We sought, among 10 crystals that contain sulfur, a crystal with a density of 3.429 g/cm³ to within 0.200 g/cm³. Candidates were calculated one after another with SCAN+rVV10 using VASP 6.6.1.

For all candidates, the mean atomic mass is known in advance, as listed below.

\begin{tabular}{lrr}
\hline
candidate & structure & mean atomic mass (u) \\
\hline
AlAgS2 & P3m1 & 50 \\
GaS & Pnnm & 51 \\
CdS & P3\_221 & 72 \\
ZrTiS6 & Pm & 41 \\
Ga2S3 & Cc & 47 \\
PtS2 & CdI2 type & 86 \\
PdSnS & Pca2\_1 & 86 \\
SnS & Cmcm & 75 \\
ZnS & zinc blende & 49 \\
ZrHf3S8 & P-3m1 & 74 \\
\hline
\end{tabular}

For crystals that contain sulfur, earlier results indicate that the density is mostly higher where the mean atomic mass is higher. The search made use of this relation.

For GaS, the first candidate, the calculation yields 3.821 g/cm³.

Since the result is too high, Ga2S3, whose mean atomic mass is lower at 47 u, was calculated next, giving 3.647 g/cm³.

Fitting a straight line to the last two points, the target corresponds to a mean atomic mass near 42 u. ZrTiS6, at 41 u, is the nearest candidate left and yields 3.471 g/cm³.

This crystal thus satisfies the target of 3.429 g/cm³ within the tolerance and is the one sought.